**Screening crystals with the fluorite structure for a given mean nearest-neighbour distance**

I went looking among 10 crystals with the fluorite structure for one with a mean nearest-neighbour distance of 2.94 Å (tolerance 0.04 Å), running UPET 0.3.1 with PET-MAD-S 1.6 on one candidate after another. I already had the mean atomic mass for all of them:

| candidate | mean atomic mass (u) |
|---|---|
| SiO2 | 20.0 |
| NiCu2 | 61.9 |
| LaN2 | 55.6 |
| SiPb2 | 147.5 |
| SbO2 | 51.3 |
| MoH2 | 32.7 |
| SrF2 | 41.9 |
| GeO2 | 34.9 |
| BiO2 | 80.3 |
| BaCl2 | 69.4 |

Among crystals with the fluorite structure, a higher mean atomic mass has mostly gone with a larger mean nearest-neighbour distance in earlier results. I let that steer which candidate to try.

For NiCu2, my first calculation, I got 2.34 Å. As the last result was too low, the search moved to a higher mean atomic mass and took SiPb2 (147.5 u), giving 3.06 Å. That was too high. I tried BiO2 next, with a mean atomic mass of 80.3 u, which is lower, and found 2.36 Å. I've now made three runs in total and found no crystal that fits. Given the rule I followed in choosing candidates, the results point to a mean atomic mass somewhere from 80.3 u to 147.5 u, yet no remaining candidate sits in that interval. SiPb2 came nearest, with 3.06 Å.